Search over share of Al replaced by B for a target density of states near the Fermi level of TiAl (P4/mmm)

At which share of Al replaced by B does the density of states near the Fermi level of TiAl (P4/mmm) come to 0.888 states/eV per atom, to within 0.004 states/eV per atom? Calculations with PBE in Quantum ESPRESSO are used to find out. Only the settings 0, 6.25, 12.5 and 25 % can be run.

The first run, at 12.5 %, gives 0.802 states/eV per atom. The value lies below the target. To fix the direction, a further run at 6.25 % is made. It gives 0.837 states/eV per atom. The change was in the right direction but too small. A run further on, at 0 %, yields 0.887 states/eV per atom. The deviation from the target is within the tolerance, which ends the search.

The runs described above are listed below in the order in which they were performed.

```
share replaced (%)  DOS within 0.4 eV of the Fermi level (states/eV per atom)
12.5                                                                    0.802
6.25                                                                    0.837
0                                                                       0.887
```